The question is which of 12 crystals that contain phosphorus has a band gap of 2.32 eV, within 0.10 eV. We calculate the band gap for one candidate at a time, with PBE0@PBE in GPAW 26.7.0. The crystal structures had been relaxed with PBEsol before these calculations.

We already know the mean atomic mass of all candidates, as listed here.

```
candidate,structure,mean atomic mass (u)
NaPF6,Fm-3m,21.0
Al6AsP5,P-4m2,32.6
Au3PS3,R3c,102.6
AlInP2,Pmn2_1,50.9
Al2Ga4AsP5,Pmm2,46.9
Sn2P2O7,P2_1/c,37.4
Al3P2N,Cmc2_1,26.2
LuGaAsP,Pmm2,87.6
GaInAsP,Pmn2_1,72.6
SrLi4P2,R-3m,25.3
AlGa2In3P6,P3m1,58.1
KPTeH2O3,Cm,31.0
```

For crystals that contain phosphorus, earlier results indicate that the band gap is mostly smaller when the mean atomic mass is higher. The next candidate is chosen with this in mind.

We begin with LuGaAsP. Result: 1.58 eV. The result is below the target. We therefore choose a candidate with a lower mean atomic mass, namely GaInAsP (72.6 u), and obtain 1.64 eV. That is too low, so a crystal with a lower mean atomic mass is next: AlGa2In3P6, with a mean atomic mass of 58.1 u. It gives 2.23 eV. The search is complete: this is the crystal we were after, found after three runs.